# Searching crystals of three elements for a target mean nearest-neighbour distance

Among 12 crystals of three elements, we are looking for a mean nearest-neighbour distance of 2.5268 Å, within 0.0300 Å, calculating one candidate after another with MACE-MPA-0+D3(BJ) in MACE. Each candidate's mean atomic mass is known in advance, and the list is below.

```
candidate  structure  mean atomic mass (u)
K3GaO3          C2/m                    34
Si2N2O          Imm2                    20
AlGaO3           R-3                    29
Al4As3P         Pmm2                    45
WMoSe4         P-6m2                    99
CdZnS2        P6_3mc                    60
ZnSnO2        P4/nmm                    54
Hf5SiN8         R-3m                    74
MgZnCl4         C2/m                    39
Ga6SbAs5        P3m1                    76
ZrGeO4        I4_1/a                    38
Si7PbC8         P3m1                    31
```

Among crystals of three elements, a higher mean atomic mass has mostly gone with a larger mean nearest-neighbour distance in earlier results, so that is our guide here.

Our first calculation, for ZrGeO4, gives 1.8505 Å. To bring the value up to the target, we chose a crystal with a higher mean atomic mass, namely WMoSe4 at 99 u. The result is 2.5370 Å. This is the one we were looking for, found after two runs.